At which strain along [100] under uniaxial stress does the density of LaScO3 (Pnma) reach 5.742 g/cm³, to within 0.006 g/cm³? Calculations with r2SCAN in the unnamed plane-wave code answer this. The available settings are 0, +1.5, +3 and +4.5 %, and no others.

The search begins at 0 %, which gives 5.780 g/cm³. +3 % is tried next because the value so far is too high and stretching a crystal usually lowers its density. The result is 5.706 g/cm³. The last two runs, joined by a straight line, point to about +1.5 %. The run is made at +1.5 %, the nearest setting, and gives 5.743 g/cm³. This lies close enough to the target of 5.742 g/cm³, and the search stops after three runs.